Which of 9 films that contain cadmium has a surface energy of 0.293 J/m², within 0.007 J/m²? Candidates are calculated one at a time with PBEsol in the unnamed plane-wave code. The table below lists the mean nearest-neighbour distance of each candidate, taken from earlier calculations.

| candidate | crystal structure | film | mean nearest-neighbour distance (Å) |
|---|---|---|---|
| Cd5SeS4(11-20) | R3m | 6.2 Å | 2.48 |
| Cd5TeSeS3(11-20) | R3m | 4.2 Å | 2.50 |
| Cd4HgTe4Se(010) | Imm2 | 11.4 Å | 2.72 |
| MgCdS2(11-20) | P3m1 | 10.2 Å | 2.43 |
| Zn4CdTe4Se(100) | Imm2 | 8.6 Å | 2.54 |
| K2ZnCdBi2(11-20) | P-6m2 | 7.2 Å | 2.95 |
| CdTe(110) | zinc blende | 20.6 Å | 2.79 |
| Mg2ZnCd2S5(100) | Imm2 | 4.0 Å | 2.35 |
| MgCdTe2(11-20) | P3m1 | 11.4 Å | 2.76 |

The choice was guided by earlier results for films that contain cadmium, in which a larger mean nearest-neighbour distance mostly comes with a lower surface energy. Starting with Mg2ZnCd2S5(100), the calculated surface energy is 0.446 J/m². Too high a value calls for a larger mean nearest-neighbour distance. The next candidate, Cd4HgTe4Se(010) with 2.72 Å, gives 0.292 J/m². With this result the search is complete: this crystal is the one required.